Task: among 11 crystals of space group P-6m2, find one with a maximum zone-centre phonon frequency without LO shift of 438.30 cm⁻¹ (tolerance 20.00 cm⁻¹). Method: PBEsol, in the unnamed plane-wave code, one candidate per run.

The table gives the known mean atomic mass of each candidate.

```
candidate  mean atomic mass (u)
AlMo4SiN2                 58.36
TiVC2                     30.71
Ta3VN4                    81.23
Zr2W3N5                   80.40
Sc2AlGaO6                 28.26
NbCo6Mo                   67.81
Ir3Ru3W2                 155.94
W2SiGe                   117.10
ScTaS2                    72.51
ZrGeN2                    47.97
TiV2CN2                   31.63
```

In earlier results for crystals of space group P-6m2, the maximum zone-centre phonon frequency without LO shift is mostly lower where the mean atomic mass is higher. This is used to select among the candidates.

First, Zr2W3N5. Result: 611.32 cm⁻¹. Too high. Next candidate, higher in mean atomic mass: Ir3Ru3W2 (155.94 u), with 249.48 cm⁻¹. Linear estimate from the last two results: mean atomic mass about 116.52 u. Closest remaining candidate: W2SiGe, at 117.10 u. Result: 437.17 cm⁻¹. The target is 438.30 cm⁻¹, and this crystal meets it. Total: three runs.